We look for the biaxial strain in the (11-20) plane that brings the density of B2PN (R3m) to 3.07 g/cm³, allowing a deviation of 0.01 g/cm³. Each run uses PET-MAD-S 1.6 in UPET 0.3.1. Calculations can only be carried out at the following settings: -0.8, 0, +0.8 and +1.6 %.

A first run is made at 0 %, and it gives 3.13 g/cm³. The value so far is too high. Since stretching a crystal usually lowers its density, the next setting to try is +0.8 %, which gives 3.10 g/cm³. A straight line through the last two runs reaches the target at about +1.60 %. The nearest available setting is +1.6 %, which gives 3.07 g/cm³. This is within the tolerance of the target, so the search ends here.

For reference, all runs from this solution are collected here in the order they were carried out.

```json
[
  {"strain (%)": 0, "density (g/cm³)": 3.13},
  {"strain (%)": 0.8, "density (g/cm³)": 3.10},
  {"strain (%)": 1.6, "density (g/cm³)": 3.07}
]
```